This search covers 12 crystals of space group R3m. The goal is a maximum zone-centre phonon frequency without LO shift of 394 cm⁻¹, within 20 cm⁻¹. Candidates are calculated one at a time with PET-OMAD-S in UPET 0.3.1. Previous calculations provide the bulk modulus for all candidates. They are listed in the following table.

```
candidate   bulk modulus (GPa)
AlGa3InP5                 75.4
GaSbP6                    53.2
In3Au2Bi                  65.4
Cd4Te2SeS                 45.7
Ga5Sb2As2P                58.3
ZrSiGeC                  110.0
Ga4In3N7                 152.2
GeSn2C                    73.3
Hf2TiNbN4                262.2
Ga2In5P7                  68.2
LaZnGaPt                  88.0
BaSrIN                    39.0
```

Among crystals of space group R3m, a higher bulk modulus mostly goes with a higher maximum zone-centre phonon frequency without LO shift. This is known from earlier results. It guides the choice of candidates.

The first calculation is for ZrSiGeC. It gives 674 cm⁻¹. The result is above the target. The next candidate should have a lower bulk modulus. We take BaSrIN, whose bulk modulus is 39.0 GPa. It gives 325 cm⁻¹. A linear estimate from the last two results points to a bulk modulus near 53.0 GPa. The closest remaining candidate is GaSbP6 (53.2 GPa). The result is 390 cm⁻¹. The result is close enough to the target. This crystal is the answer.